Locating a chosen net spin moment per atom among crystals that contain oxygen

The search concerns 13 crystals that contain oxygen, and the goal is a net spin moment per atom of 0.728 μB, within 0.030 μB. With AM05 in SIESTA 5.4.2, the candidates are calculated one at a time. Relaxation of the crystal structures had been carried out with PBE before the present calculations. As a starting point, the density of states near the Fermi level of each candidate is taken from earlier calculations and shown in the table.

```
candidate           DOS within 0.2 eV of the Fermi level (states/eV per atom)
Mg2ZnCuO4 (P4mm)                                                        0.400
La2AlRuO6 (I4/m)                                                        0.457
RuBiO3 (R3m)                                                            0.669
NbVO4 (Cmmm)                                                            0.615
Ca2TaRuO6 (I4/m)                                                        0.405
LaTiRuSnO6 (F-43m)                                                      0.400
TiVO4 (Cmmm)                                                            0.495
BaSrRu2O6 (Imm2)                                                        0.532
MnBiO3 (R3m)                                                            0.132
CrSbPO (P4/nmm)                                                         0.477
BaCaRu2O6 (Amm2)                                                        0.571
LaCrPO (P4/nmm)                                                         0.332
V3MoO6 (R3)                                                             0.341
```

Within crystals that contain oxygen, earlier results show the net spin moment per atom mostly falling as the density of states near the Fermi level rises, so that a higher density of states near the Fermi level points to a smaller net spin moment per atom. This guides the selection.

We begin with LaTiRuSnO6, which gives 0.070 μB.

This is too low, so a crystal with a lower density of states near the Fermi level comes next: MnBiO3, with 0.132 states/eV per atom. It gives 0.800 μB.

This is too high, so a crystal with a higher density of states near the Fermi level comes next: LaCrPO, with 0.332 states/eV per atom. It gives 0.557 μB.

No further candidate remains whose density of states near the Fermi level lies between 0.132 states/eV per atom and 0.332 states/eV per atom, the range in which the results so far and the rule of the search locate a crystal with 0.728 μB. The best approach to it was made by MnBiO3, at 0.800 μB, and the search is concluded.